**Biaxial strain in the (001) plane required for a target strain normal to the plane in W3Mo5 (C2)**

At which biaxial strain in the (001) plane does the strain normal to the plane of W3Mo5 (C2) come to −2.35 %, within 0.20 %? Calculations with PET-OMAD-S in UPET 0.3.1 are used to answer this. The available settings are limited to -2.4, -1.2, +1.2 and +2.4 %.

The first run, at −2.4 %, gives 2.69 %. The last result is too high. Given that a crystal that is stretched in a plane usually gets thinner across it, the search moves to −1.2 %. This setting yields 1.30 %.

From a straight line through the two latest points, the target lies at about +2.0 %. At +2.4 %, the nearest setting, the result is −2.23 %. With this result the target of −2.35 % is met within the tolerance, after three runs in total.